Which of these 16 crystals that contain zinc has a formation energy of -1.69 eV/atom, within 0.06 eV/atom? We find out by calculating formation energy for one candidate after another with PBEsol+D3 in SIESTA 5.4.2.

Let's start from what we have: the volume per atom of every candidate, known from earlier calculations.

```
candidate       structure  volume per atom (Å³)
ZnCd3O4             P-43m                15.009
Zn2In2O5         P6_3/mmc                12.915
Zn4CdSe4S            Imm2                22.624
MgZnI4               P2/m                31.530
Ca2MgZnI2N2          Cmm2                23.743
ZnCdO2               P3m1                13.813
Ca2ZnN2            I4/mmm                15.263
Mg2Zn3CdO6           P3m1                 9.968
LiZnAs       half-Heusler                16.464
K6ZnCdH10           I-42m                16.876
ZnCd2Te3               Pm                31.494
ZnTe               P6_3mc                28.240
ZnCd4HgTe6             Pm                32.529
K3ZnH5             I4/mcm                16.177
Zn3Te2S             I-4m2                24.004
Zn4TeS3              P3m1                20.610
```

Looking at earlier results for crystals that contain zinc, we see that a larger volume per atom usually comes with a higher formation energy. That tells us where to look.

The first candidate is Zn4CdSe4S, which gives -0.60 eV/atom.

Since the result is above the target, we pick Mg2Zn3CdO6 with its smaller volume per atom of 9.968 Å³. That gives -1.95 eV/atom.

Fitting a straight line through the last two results, we'd want a volume per atom of roughly 12.405 Å³. Zn2In2O5 comes closest among the rest at 12.915 Å³. It gives -1.66 eV/atom.

This one meets the target of -1.69 eV/atom within the tolerance, which makes it the crystal we were after.